### The biaxial strain in the (0001) plane required for a chosen minimum direct gap in Ca3WO6 (R-3)

The problem is to find the biaxial strain in the (0001) plane at which the minimum direct gap of Ca3WO6 (R-3) reaches 3.692 eV, within 0.008 eV. Calculations with r2SCAN in GPAW 26.7.0 are used to answer it. Calculations are available only at the following settings: -2, -1, 0, +1 and +2 %.

Starting at 0 %, we obtain 3.780 eV. Because the value is too high and its dependence on the setting is not yet known, a second run follows at -2 %. It gives 3.858 eV. From a linear estimate based on the last two runs, the target should be reached at about +2.3 %. The run at +2 %, the nearest possible setting, gives 3.696 eV. This value is close enough to 3.692 eV, and the search is complete after three runs.

For reference, the table below lists every run described above, in the order in which it was made.

```
strain (%),minimum direct gap (eV)
0,3.780
-2,3.858
2,3.696
```